# Screening crystals that contain manganese for a given net spin moment per atom

We searched 11 crystals that contain manganese for a net spin moment per atom of 0.44 μB within 0.04 μB, calculating one candidate at a time with PBE in Quantum ESPRESSO. Prior to these runs, each structure was relaxed with PBEsol. The density of states near the Fermi level of each candidate is known from earlier calculations and listed below.

```
candidate   structure  DOS within 0.2 eV of the Fermi level (states/eV per atom)
MnGa2PbO6       P-6m2                                                      0.140
Ca2ZrMnBi4      P-4m2                                                      0.535
MnSb        NiAs type                                                      0.685
MnGa2GeO6       P-6m2                                                      0.126
MnFePt6         Fm-3m                                                      0.840
MnNiTe2         P-3m1                                                      0.562
MnWAsP           P3m1                                                      0.563
MnO2           rutile                                                      0.194
MnGa2SnO6       P-6m2                                                      0.197
Mn3Fe3Sn2       P-6m2                                                      0.802
Mn2Cu2BiAs       P4mm                                                      0.560
```

Among crystals that contain manganese, a higher density of states near the Fermi level has mostly gone with a larger net spin moment per atom in earlier results. The choice follows this. Starting with Mn2Cu2BiAs, the net spin moment per atom comes out as 1.32 μB. Since the value is too high, we pick MnGa2GeO6 with its lower density of states near the Fermi level (0.126 states/eV per atom) and obtain 0.44 μB. The search ends with MnGa2GeO6: 0.44 μB, after two runs.